At which biaxial strain in the (010) plane does the effective electron mass of ZrTi3O8 (Cm) reach 0.640 mₑ, within 0.009 mₑ? I answer this with PBEsol calculations in VASP 6.6.1. In this workflow I am limited to the settings -3, -1.5, 0, +1.5 and +3 %.

The first run, at 0 %, gives 0.662 mₑ. Since the result is too high and one point does not show the direction, I add a run at -3 %. It yields 0.615 mₑ. A straight line through the last two runs reaches the target at about -1.4 %. The nearest available setting is -1.5 %, which gives 0.637 mₑ. With that, the target is met and no further runs are needed.